The aim here is to find the pressure at which MgNi3C (Pm-3m) has a change in volume per atom of −2.28 %, to within 0.30 %, using PBE in GPAW 26.7.0. Runs are only possible at the following settings: 3, 6, 9 and 12 GPa.

The first run, at 9 GPa, gives −4.51 %. Since the result is too low and the direction is not yet known, a second run at 3 GPa is needed. It yields −1.63 %.

The target is now enclosed by the results at 3 GPa and 9 GPa. Trying 6 GPa, which lies between them, gives −3.13 %. Settings 3 GPa and 6 GPa are neighbours, and the target of −2.28 % lies between their results. Both are outside the tolerance, so the search ends here without success. Of the two, 3 GPa is closer, at −1.63 %. Joining the two results with a straight line suggests the target would be reached at about 4.3 GPa.